# Finding a crystal with a chosen shear modulus among crystals of space group P1

Which of 14 crystals of space group P1 has a shear modulus of 33.1 GPa, within 2.0 GPa? The shear modulus is calculated for one candidate at a time with SevenNet-l3i5 in SevenNet.

The following values of mean nearest-neighbour distance come from earlier calculations on the candidates.

```
candidate        mean nearest-neighbour distance (Å)
LuYSiGeO7                                      1.790
Ge2BiSbTe5                                     2.850
RbKIn2B2P4H2O18                                1.577
Hf4SO7                                         2.103
Ba2AsPBr2                                      2.830
ScAl5WO12                                      1.897
Mg2Zn4CdSnO8                                   2.028
Al2GaInSbP3                                    2.440
Li4AlGa3O8                                     1.874
Si16Ge3C                                       2.264
ZnCu2GeTeSe3                                   2.453
ZnCu2GeTe2Se2                                  2.475
AlInAg2O4                                      2.027
AlGaIn4As4P2                                   2.488
```

The choice is guided by a trend seen in earlier results for crystals of space group P1: those with a larger mean nearest-neighbour distance mostly show a lower shear modulus.

For the first candidate, ZnCu2GeTeSe3, the result is 19.8 GPa. Too low, so Si16Ge3C is tried next, with a smaller mean nearest-neighbour distance of 2.264 Å. Its result is 43.6 GPa. Joining the last two results with a straight line points to a mean nearest-neighbour distance of roughly 2.347 Å. Of those left, Al2GaInSbP3, at 2.440 Å, is nearest. It gives 33.6 GPa. This crystal is the one that was looked for, so the search ends after three runs.